At which biaxial strain in the (0001) plane does the volume per atom of Co3NiSi8 (R-3m) reach 13.232 Å³, within 0.030 Å³? Calculations with PBE in VASP 6.6.1 answer the question. Calculations are available only at 0, +1, +2 and +3 %.

Starting at 0 %, the result is 12.901 Å³. So far the value is too low. It is known that stretching a crystal usually gives it more volume, and this points to +1 % as the next setting. The calculation there gives 13.067 Å³. A straight line through the last two runs reaches the target at about +2.0 %. The nearest available setting is +2 %, which gives 13.242 Å³. The target is reached within the tolerance, and the search finishes here.